### Finding a desired shear modulus among crystals that contain barium

Target: a shear modulus of 74.8 GPa, within 3.0 GPa. Candidates: 10 crystals that contain barium. Method: MACE-MPA-0+D3(BJ) in MACE, one candidate per run.

Earlier calculations provide the following values of formation energy.

| candidate | structure | formation energy (eV/atom) |
|---|---|---|
| BaSrTiSnO6 | I-4 | -2.910 |
| Ba3Pb2O7 | I4/mmm | -2.098 |
| BaHfAs2O8 | P-3m1 | -2.392 |
| BaZrAl2O6 | P4/mmm | -3.072 |
| BaSrSO | P4/mmm | -2.375 |
| Ba2ScTaO6 | P4/mmm | -3.395 |
| Ba2TaAlO6 | Fm-3m | -3.238 |
| BaTiO3 | cubic perovskite | -3.314 |
| BaSrSeO | P4/mmm | -2.207 |
| BaSrP4O12 | P2/m | -2.496 |

The choice follows a trend from earlier results for crystals that contain barium: where the formation energy is higher, the shear modulus is mostly lower. For BaHfAs2O8, the first candidate, the shear modulus is 35.8 GPa. Since this is too low, a crystal with a lower formation energy is taken next: BaZrAl2O6, with a formation energy of -3.072 eV/atom, which gives 117.0 GPa. This is too high, so a crystal with a higher formation energy is next: BaSrP4O12, with -2.496 eV/atom. It gives 76.6 GPa. This crystal matches the target of 74.8 GPa. No further candidates are needed.